## Adjusting the biaxial strain in the (001) plane to set the band gap of SiO2 (C2)

In this section, the biaxial strain in the (001) plane was sought at which the band gap of SiO2 (C2) reached 5.70 eV to within 0.01 eV. The runs were made with PBE in VASP 6.6.1. No settings other than -2, -1, 0, +1 and +2 % could be used for the runs.

The search began at 0 %, where the value came out at 5.64 eV. As the result lay below the target and the direction was not yet known, a second run was made at −1 %. This gave 5.70 eV. The result was therefore close enough to the target of 5.70 eV, and no further runs were made.